The maximum zone-centre phonon frequency without LO shift is to be calculated with SevenNet-l3i5 in SevenNet, one crystal at a time, until one of 10 crystals that contain gallium is found with a value of 670.12 cm⁻¹, within 20.00 cm⁻¹.

Before the search starts, the bulk modulus of the candidates is already available from earlier calculations. The values are collected here.

```
candidate	bulk modulus (GPa)
GaCuO2 (P3m1)	114.2
AlGaCu (half-Heusler)	89.8
AlGa3Ag4Te8 (C2)	39.2
AlGa5AsN5 (Cm)	132.2
Ti2GaSi (Pmc2_1)	132.6
GaInBAs3 (P3m1)	57.1
YAlGa2N4 (P-42m)	154.0
AlGa2As3 (Imm2)	61.5
LaGaAu2O4 (C2/m)	99.9
AlGaAg2O4 (P-3m1)	145.5
```

The choice of candidates is guided by a trend seen in earlier results for crystals that contain gallium: where the bulk modulus is higher, the maximum zone-centre phonon frequency without LO shift is mostly higher as well.

The first run is for Ti2GaSi and gives 385.06 cm⁻¹. Since the value is too low, the next crystal should have a higher bulk modulus. The choice is YAlGa2N4, at 154.0 GPa, and it yields 689.57 cm⁻¹. With this the search is complete. This crystal meets the target of 670.12 cm⁻¹ within the tolerance.